At which biaxial strain in the (110) plane does the minimum direct gap of Sr2ZrTiO6 (I4/m) reach 2.83 eV, within 0.01 eV? I answer this with PBE calculations in SIESTA. Before these calculations, all structures were relaxed with PBEsol. I can run calculations only at the following settings: -3, -1.5, 0, +1.5 and +3 %.

The first run, at 0 %, gives 2.72 eV.

Too low so far. I probe -1.5 % to see which way the value moves, and obtain 2.77 eV.

From a straight line through the last two points, the target lies at roughly -3.3 %. I use -3 % and get 2.83 eV.

The value is close enough to 2.83 eV, so I end the search after three runs.